The volume per atom of crystals of space group Cmcm: finding a suitable crystal

The problem is to find which of 13 crystals of space group Cmcm has a volume per atom of 13.27 Å³, within 0.80 Å³. The volume per atom is calculated with PET-MAD-S 1.6 in UPET, for one candidate at a time.

We have at our disposal the mean atomic mass of each candidate, listed in the table below.

```
candidate	mean atomic mass (u)
BaFe2S3	57.5
BiPO4	50.7
Al3Sb2As	66.6
NaBBr4	58.9
InCu2N	64.0
NiB	34.8
Na2LiTe3	72.6
Ca2AuP	77.0
Hf3AlC	114.9
CdSO4	34.7
CsYZnTe3	111.7
Hf3AlN	115.3
Ti3TaZn2Si2	63.9
```

For crystals of space group Cmcm, earlier results indicate that the volume per atom is mostly larger where the mean atomic mass is higher. The choice of candidate is guided accordingly.

The first candidate is BaFe2S3. Its volume per atom comes out as 19.85 Å³.

The value lies above the target, which points to a crystal with a lower mean atomic mass. For NiB, with 34.8 u, the result is 7.89 Å³.

A straight line through the last two results puts the target at a mean atomic mass of about 45.0 u. Of the remaining candidates, BiPO4 comes nearest (50.7 u), and it gives 13.43 Å³.

This crystal is therefore the one sought, and the search ends here.